# Finding the pressure that gives ZrHfW2Mo2 (Imm2) the wanted mean nearest-neighbour distance

The goal is a mean nearest-neighbour distance of 2.771 Å for ZrHfW2Mo2 (Imm2), within 0.002 Å. We vary the pressure and calculate each setting with PET-OMAD-S in UPET 0.3.1. The workflow accepts only 0, 3, 6 and 9 GPa as settings, so the answer has to come from this list.

We begin with 0 GPa, which gives 2.812 Å. With the value too high, we turn to 3 GPa, because pressure usually brings the atoms closer together. This run gives 2.798 Å.

From the last two runs, a linear estimate gives about 8.8 GPa. The nearest setting we can use is 9 GPa, and it gives 2.771 Å. That is close enough to the target of 2.771 Å, and the search ends.

For reference, the next table shows each run from this page in the order in which it was made.

| pressure (GPa) | mean nearest-neighbour distance (Å) |
|---|---|
| 0 | 2.812 |
| 3 | 2.798 |
| 9 | 2.771 |